**Finding the pressure that gives GaN (wurtzite) a chosen density**

We want the pressure that brings the density of GaN (wurtzite) to 6.12 g/cm³, to within 0.01 g/cm³. Calculations with MACE-MPA-0 in MACE are used to find it. The workflow can run calculations only at 0, 1.5, 3, 4.5 and 6 GPa.

We start at 0 GPa and obtain 5.95 g/cm³. So far the result is too low, and pressure raises the density. The search therefore moves to 1.5 GPa, on the side that corrects this, and obtains 6.01 g/cm³. The linear estimate from the last two runs is about 4.3 GPa, so the next run is at 4.5 GPa, the nearest available setting. It gives 6.12 g/cm³. Since this is close enough to 6.12 g/cm³, within the tolerance, no further runs are needed. The search took three runs in total.